SevenNet calculations with SevenNet-l3i5 guide the search. The target is a lattice parameter a of 4.2595 Å for Ga2SbP (P-4m2), within 0.0200 Å. We vary the share of Ga replaced by In. We restrict the search to the settings we can compute, which are 0, 25, 50, 75 and 100 %.

The search starts at 25 %, with a result of 4.2058 Å. The value is too low. One run does not show which way to go, so we try 0 %. It gives 4.1306 Å. A straight line through the last two runs reaches the target at about 43 %. The nearest available setting is 50 %. It gives 4.2655 Å. The result is within the tolerance, so no further run is needed.